### ZrTaSi4 (F222): finding the strain along [001] under uniaxial stress that gives the wanted mean nearest-neighbour distance

This page records a search for the strain along [001] under uniaxial stress that brings the mean nearest-neighbour distance of ZrTaSi4 (F222) to 2.6083 Å (tolerance 0.0020 Å), using PBEsol in GPAW 26.7.0. The only settings available for runs are 0, +1, +2 and +3 %.

I started at 0 %, which gives 2.5899 Å.

The result so far is too low. Since stretching a crystal usually moves its atoms apart, I moved to +1 %, which gives 2.6070 Å.

That is within the tolerance, so the search ends here.